PBE calculations in VASP are used to find at which biaxial strain in the (001) plane the effective electron mass of TaNbO5 (P2_1/m) equals 0.60 mₑ, within 0.01 mₑ. The accessible settings are limited to -0.8, 0, +0.8 and +1.6 %, and no intermediate values can be run.

Starting at 0 %, the result is 0.63 mₑ. The result lies above the target, but one run cannot tell which way to move. At +1.6 %, the second run gives 0.72 mₑ. Using a straight line through the last two runs, the estimate is about -0.53 %. The nearest setting, -0.8 %, yields 0.60 mₑ. This meets the target of 0.60 mₑ within the tolerance, and no further runs are needed after three runs.